# Matching a required density of states near the Fermi level among crystals that contain aluminium

The task is to find, among 12 crystals that contain aluminium, one with a density of states near the Fermi level of 0.23 states/eV per atom within 0.01 states/eV per atom. Candidates are calculated one by one with LDA in Quantum ESPRESSO 7.5. The crystal structures were relaxed with PBE+D3(BJ) beforehand. The mean atomic mass of the candidates, known in advance, is listed below.

```
candidate	structure	mean atomic mass (u)
VAlAs2I2	Cm	80.26
NbAlTe4	P2/m	105.05
Al2SnPbO6	P-3m1	47.59
Al4SnC2	R3m	35.81
Al2Te2Se	R-3m	77.63
Al2TeSe2	R-3m	67.90
Al4As2PN	Pmm2	37.84
Al2B2SbN3	P3m1	29.92
AlGaB2N4	P3m1	21.79
Al2B2PN3	P3m1	18.57
AlInO2	P4/mmm	43.45
AlPd4RuI2	I4/mmm	100.94
```

Among crystals that contain aluminium, a higher mean atomic mass has mostly gone with a higher density of states near the Fermi level in earlier results, and the search uses this as a guide.

Starting with Al2B2PN3, the result is 0.07 states/eV per atom. To raise the result, a crystal with a higher mean atomic mass is taken: Al4As2PN (37.84 u). Its result is 0.21 states/eV per atom. Drawing a straight line through the last two results gives a mean atomic mass of about 40.59 u. AlInO2, with 43.45 u, lies nearest and yields 0.23 states/eV per atom. The result lies within the tolerance, so this crystal is the one sought. The search took three runs.